# Searching among crystals that contain tantalum for a chosen density of states at the Fermi level

Here the search runs over 8 crystals that contain tantalum: the aim is a density of states at the Fermi level of 0.45 states/eV per atom, within 0.03 states/eV per atom, and each candidate is calculated on its own with PBE in Quantum ESPRESSO 7.5. The crystal structures had already been relaxed with PBEsol before these calculations were made. What we do know beforehand is the mean atomic mass of every candidate, as follows.

\begin{tabular}{lrr}
\hline
candidate & structure & mean atomic mass (u) \\
\hline
HfTaNi2 & P4/mmm & 119 \\
ZrTa & Cmmm & 136 \\
TaSi2 & P6/mmm & 79 \\
Mg2TaBiN4 & I-4m2 & 62 \\
TiTaPb2O6 & Fm-3m & 74 \\
TiTaAl4Ni2 & Pmm2 & 57 \\
HfTaPb2O6 & Fm-3m & 87 \\
TaSi2 & Fddd & 79 \\
\hline
\end{tabular}

Previous results for crystals that contain tantalum suggest a useful rule: where the mean atomic mass is higher, the density of states at the Fermi level is mostly higher too. The search makes use of this. The search opens with HfTaNi2, and the result is 0.98 states/eV per atom. Since the value is above the target, a crystal with a lower mean atomic mass comes next. HfTaPb2O6, whose mean atomic mass is 87 u, yields 0.46 states/eV per atom. With 0.46 states/eV per atom, HfTaPb2O6 hits the target of 0.45 states/eV per atom, after two runs in total.